In this example we ask at which biaxial strain in the (001) plane the phonon-limited hole mobility at 300 K normal to the strained plane of AlInAs2 (P-4m2) reaches 205 cm²/(V s), within 5 cm²/(V s). We answer the question with calculations using PBEsol in Quantum ESPRESSO. Mobilities combine HSE06 bands (VASP) with GGA electron–phonon couplings (Quantum ESPRESSO). It should be kept in mind that runs are possible at 0, +0.75, +1.5 and +2.25 % and at no other settings.

A first calculation is made at 0 %. The result is 240 cm²/(V s).

Since the first run sat at the edge of the available settings and its value was too high, the remaining settings all lie on one side. Of these, +1.5 % is tried next and gives 164 cm²/(V s).

Assuming a straight line through the two most recent points, we expect the target at about +0.69 %. The run at +0.75 %, the nearest available setting, gives 202 cm²/(V s).

The value agrees with the target of 205 cm²/(V s) within the tolerance, which concludes the search after three runs.